The search concerns 11 crystals that contain indium, of which one with a Young's modulus of 217 GPa (within 8 GPa) is wanted. Each Young's modulus is calculated separately with PBEsol in VASP. The formation energy of each candidate is known from earlier calculations and is listed below.

| candidate | formation energy (eV/atom) |
|---|---|
| Al2InAs2P (Cm) | −0.3794 |
| AlIn2As3 (I-4m2) | −0.2633 |
| In6As5P (P3m1) | −0.1916 |
| InAlN2 (I-42d) | −0.7463 |
| Ti2InN3 (P-3m1) | −1.1222 |
| InBO3 (R-3c) | −2.1338 |
| In3NiCu (P3m1) | −0.1052 |
| Ga5In3Sb8 (I-4m2) | −0.0742 |
| YAlIn2N4 (Cmmm) | −0.6441 |
| Al2GaIn3P6 (P3m1) | −0.3292 |
| Al2Ga2InAs5 (R3m) | −0.3192 |

It is known from earlier results for crystals that contain indium that the Young's modulus is mostly lower when the formation energy is higher. The search is directed accordingly.

A Young's modulus of 94 GPa is obtained for the first candidate, Al2Ga2InAs5. This is too low, so a crystal with a lower formation energy is taken next: Ti2InN3, with −1.1222 eV/atom. It gives 352 GPa. Linear estimation from the last two results gives a formation energy of about −0.7020 eV/atom. The nearest remaining candidate, InAlN2 (−0.7463 eV/atom), is calculated and gives 213 GPa. The target value of 217 GPa is reached with this crystal, after three runs in total.